We want a volume per atom of 18.169 Å³ for NbW2MoS8 (P3m1), within 0.030 Å³. The setting to change is the biaxial strain in the (0001) plane. All runs are r2SCAN+D3(BJ) calculations in GPAW. The choice is limited to -1.5, -1, -0.5 and 0 %. A run at a setting in between is not possible.

We begin with 0 % and obtain 18.230 Å³. With the value too high, and knowing that stretching a crystal usually gives it more volume, we choose -0.5 %. This run gives 18.065 Å³. There is no setting between -0.5 % and 0 %. The target, 18.169 Å³, falls between their results, but neither is close enough. The best we can do is 0 %, which gives 18.230 Å³. If the value changed linearly between the two, it would reach the target at about -0.18 %.